We wanted to find the biaxial strain in the (0001) plane at which the strain normal to the plane of ZrHf2TiSe8 (P-3m1) came to 1.1 %, within 0.1 %, and answered this with r2SCAN+D3(BJ) calculations in VASP 6.6.1. Calculations were limited to the settings -2.4, -1.2, +1.2 and +2.4 %.

We began at +2.4 % and obtained -1.2 %. Given a value that was too low, and given that a crystal that is stretched in a plane usually gets thinner across it, the search moved to -1.2 %. The calculation returned 0.5 %. The linear estimate from the last two runs was about -2.5 %. The closest setting available was -2.4 %, and it gave 1.1 %. This fell within the tolerance, so the search was complete after three runs.